The aim is to find the share of Sr replaced by Ca at which Sr2ZnWO6 (P2_1/c) has a lattice parameter c of 9.4724 Å, within 0.0100 Å. Method: PET-OMAD-S in UPET 0.3.1. Calculations can be done at 0, 25, 50, 75 and 100 % and at no other setting.

Starting at 100 % gives 9.4008 Å.

Starting at the extreme setting left a value that is too low. Every remaining setting lies on one side. The next run uses 75 % and gives 9.4692 Å. The result lies within the tolerance, so no further run is needed.